We have 10 crystals that contain sulfur and want one with a density of states near the Fermi level of 0.26 states/eV per atom, give or take 0.01 states/eV per atom. The density of states near the Fermi level is obtained from PBEsol calculations in GPAW, for one candidate after another. Earlier calculations give the following values of volume per atom for the candidates.

| candidate | volume per atom (Å³) |
|---|---|
| ScNbCS (R3m) | 13.892 |
| PtSnTe2S2 (P2/m) | 24.099 |
| Ir3Sn2S2 (R-3m) | 17.736 |
| ZnCu2PbS4 (I-4) | 20.237 |
| TiSeSN2 (I-4m2) | 14.085 |
| AlAsS4 (Cmmm) | 18.977 |
| NiHS2 (Cmcm) | 13.844 |
| Nb5Se2S2 (C2/m) | 17.437 |
| NiAgSe2S2 (P2/m) | 18.269 |
| CaYPS (P4/mmm) | 22.157 |

Among crystals that contain sulfur, a larger volume per atom has mostly gone together with a lower density of states near the Fermi level in earlier results, and we use this to choose.

1. Our first choice is TiSeSN2. Its density of states near the Fermi level is 0.61 states/eV per atom.
2. To bring the value down, we pick ZnCu2PbS4, whose volume per atom of 20.237 Å³ is larger. This yields 0.26 states/eV per atom.

The search is therefore over: this crystal meets the requirement.